Which of 15 crystals that contain germanium has a bulk modulus of 116.5 GPa, within 6.0 GPa? We calculate the bulk modulus one candidate at a time with SevenNet-l3i5 in SevenNet. The table below lists the volume per atom for each candidate, as known from earlier calculations.

```
candidate,volume per atom (Å³)
Si5Ge6Sn (Cm),22.96
ZnGeN2 (R3m),11.92
HfSi5Ge6 (C2),22.73
Pt2SiGe3 (Pn-3m),17.61
HfGeO3 (cubic perovskite),13.67
Mg4ZrGeO8 (C2/m),11.51
Ta2NbCo3SiGe2 (Amm2),14.01
Ni3Pd3Si2Ge (P-6),13.11
SiGeSn2 (P3m1),28.29
AuHgGe8 (C222),21.01
CoNi3Ge8 (P4/mmm),15.22
HfTa2Ge6 (C222),16.89
WMoSi2Ge2 (P4mm),14.50
CoGe (CsCl type),12.35
Si7GeC8 (R3m),10.72
```

Guiding the search is a trend seen earlier in crystals that contain germanium, whose members with a larger volume per atom mostly show a lower bulk modulus. For Ni3Pd3Si2Ge, the first candidate, the result is 177.7 GPa. The value lies above the target. Next is HfTa2Ge6, whose volume per atom of 16.89 Å³ is larger, and it gives 130.8 GPa. A linear estimate based on the last two results gives a volume per atom of about 18.04 Å³. Of the remaining crystals, Pt2SiGe3 is closest at 17.61 Å³, and its result is 116.0 GPa. The search is therefore over: this crystal meets 116.5 GPa.